For V2CoNiSi8 (R3m), the biaxial strain in the (0001) plane was sought at which the volume per atom equalled 14.259 Å³ to within 0.030 Å³. The volume per atom was calculated with rev-vdW-DF2 using CP2K 2026.2. Runs were possible only at the following settings: -1, 0, +1 and +2 %.

The first run, at +2 %, gave 14.473 Å³. The current value was too high, and because stretching a crystal usually gives it more volume, the search turned to the side this implied. At 0 % the result was 14.063 Å³.

Drawing a straight line through the two most recent results gave an estimate of about +1.0 %. At +1 %, the nearest setting available, the value was 14.268 Å³. This met the target of 14.259 Å³ within the tolerance, and no further runs were made.